**Finding a crystal with a given Young's modulus among crystals of four elements**

The task: find one of 10 crystals of four elements whose Young's modulus is 205 GPa, within 10 GPa. We calculate candidates one by one with PET-OMat-S in UPET.

Here is the mean nearest-neighbour distance of each candidate, as known from earlier calculations.

| candidate | structure | mean nearest-neighbour distance (Å) |
|---|---|---|
| TaNb3Bi2As2 | Cm | 2.6871 |
| TiTaSiC | R3m | 2.2908 |
| MnCr2CoB2 | Cm | 2.1356 |
| Ga4SbAs2P | Amm2 | 2.4639 |
| Ti2VCN2 | Immm | 2.0951 |
| AlGaInSb3 | P6_3mc | 2.7278 |
| ZrHfGe2O8 | P422 | 1.8744 |
| SrZnPdGe2 | I-4m2 | 2.7333 |
| Li2InBS4 | I-4 | 2.1440 |
| Y3Sc4GaN8 | Pmmm | 2.2836 |

The choice follows a trend from earlier results for crystals of four elements: a larger mean nearest-neighbour distance mostly comes with a lower Young's modulus.

Candidate one is SrZnPdGe2. The calculation gives 76 GPa. The result lies below the target. The next candidate needs a smaller mean nearest-neighbour distance. We take Ga4SbAs2P (2.4639 Å) and get 89 GPa. Too low. Li2InBS4 has a smaller mean nearest-neighbour distance, 2.1440 Å. Its result is 52 GPa. The result for Li2InBS4 moves away from the target. This goes against the rule of thumb. So the mean nearest-neighbour distance is not all that counts. The search goes on. We need a higher value, so we move to a smaller mean nearest-neighbour distance. ZrHfGe2O8 has 1.8744 Å and gives 205 GPa. This crystal fits the target of 205 GPa. We end the search here.